**Screening films that contain rubidium for a particular work function**

Among 15 films that contain rubidium, the search is for a crystal with a work function of 4.21 eV, allowing 0.10 eV. Each candidate's work function is computed in turn with PBEsol in GPAW.

Earlier calculations provide the mean nearest-neighbour distance of each candidate, as listed below.

```json
[
  {"candidate": "Cs2Rb(010)", "crystal structure": "Fmmm", "film": "11.3 Å", "mean nearest-neighbour distance (Å)": 5.0424},
  {"candidate": "RbFe2As2(101)", "crystal structure": "I4/mmm", "film": "3.6 Å", "mean nearest-neighbour distance (Å)": 2.5388},
  {"candidate": "CsRb2(110)", "crystal structure": "–", "film": "8 Å, Rb at the surface", "mean nearest-neighbour distance (Å)": 4.9050},
  {"candidate": "RbMnSb(100)", "crystal structure": "P4/nmm", "film": "9.2 Å", "mean nearest-neighbour distance (Å)": 2.8995},
  {"candidate": "RbLi4La(11-20)", "crystal structure": "P6/mmm", "film": "7.8 Å", "mean nearest-neighbour distance (Å)": 3.1888},
  {"candidate": "RbMo3Te3(0001)", "crystal structure": "P6_3/m", "film": "11.4 Å", "mean nearest-neighbour distance (Å)": 2.8117},
  {"candidate": "Rb4PCl(100)", "crystal structure": "Pmn2_1", "film": "5.3 Å", "mean nearest-neighbour distance (Å)": 3.2203},
  {"candidate": "Cs5Rb2Y7(10-10)", "crystal structure": "–", "film": "8 Å, Rb at the surface", "mean nearest-neighbour distance (Å)": 3.4892},
  {"candidate": "Rb2WCl6(111)", "crystal structure": "Fm-3m", "film": "22.7 Å", "mean nearest-neighbour distance (Å)": 2.6016},
  {"candidate": "Rb2AgCl3(001)", "crystal structure": "–", "film": "8 Å, Rb at the surface", "mean nearest-neighbour distance (Å)": 2.7821},
  {"candidate": "Rb2Pd3Se4(010)", "crystal structure": "Fddd", "film": "8.3 Å", "mean nearest-neighbour distance (Å)": 2.6398},
  {"candidate": "Rb2SbCl6(111)", "crystal structure": "Fm-3m", "film": "5.8 Å", "mean nearest-neighbour distance (Å)": 2.7023},
  {"candidate": "Rb2CaHfSe4(010)", "crystal structure": "C2/m", "film": "6.1 Å", "mean nearest-neighbour distance (Å)": 2.7959},
  {"candidate": "RbZrFeAs2(100)", "crystal structure": "I-4m2", "film": "8.4 Å", "mean nearest-neighbour distance (Å)": 2.6597},
  {"candidate": "Rb3In2AuS3(100)", "crystal structure": "–", "film": "10 Å, In at the surface", "mean nearest-neighbour distance (Å)": 2.8166}
]
```

For films that contain rubidium, earlier work suggests a general tendency: where the mean nearest-neighbour distance is larger, the work function is mostly smaller. The search makes use of this.

Calculated first, CsRb2(110) has a work function of 2.26 eV. The last result lies below the target, which points to a crystal with a smaller mean nearest-neighbour distance. Cs5Rb2Y7(10-10), at 3.4892 Å, produces 2.34 eV. Since the value is too low, the next candidate should have a smaller mean nearest-neighbour distance. RbFe2As2(101), with 2.5388 Å, gives 4.22 eV. With this value close to 4.21 eV, the search has found its crystal after three runs.